From a set of 13 crystals that contain magnesium, a crystal with a formation energy of -2.144 eV/atom, within 0.100 eV/atom, is to be found by successive PBE calculations with CP2K. For each candidate, the volume per atom obtained in earlier calculations is summarised in the table below.

| candidate | structure | volume per atom (Å³) |
|---|---|---|
| MgCdCo4O8 | F-43m | 10.37 |
| MgZnCdO3 | Cm | 13.92 |
| La2MgO4 | I4/mmm | 14.01 |
| Ca2MgF6 | P-3m1 | 13.00 |
| MgSiP2 | I-42d | 21.40 |
| MgHf2O5 | Cmcm | 13.33 |
| Mg4ZrSiO8 | C2/m | 11.22 |
| Mg2Ge | antifluorite | 22.25 |
| Mg4HfSiO8 | C2/m | 11.12 |
| BaMg4 | I4/mmm | 32.69 |
| BaSr2MgSn2O8 | P-3m1 | 16.25 |
| MgZnAl4S8 | F-43m | 18.87 |
| MgBi2 | P6/mmm | 31.13 |

Among crystals that contain magnesium, a higher formation energy has mostly been found together with a larger volume per atom in earlier work. The selection is guided accordingly.

1. The search begins with Ca2MgF6, for which a formation energy of -3.701 eV/atom is calculated.
2. The result lies below the target, and the next candidate is therefore MgSiP2, whose volume per atom is larger at 21.40 Å³. A value of -0.444 eV/atom is obtained.
3. Linear estimation based on the last two results indicates a volume per atom of roughly 17.02 Å³. The candidate nearest to this, BaSr2MgSn2O8 at 16.25 Å³, results in -2.125 eV/atom.

The target of -2.144 eV/atom is thus met by this crystal, and no further candidates were examined.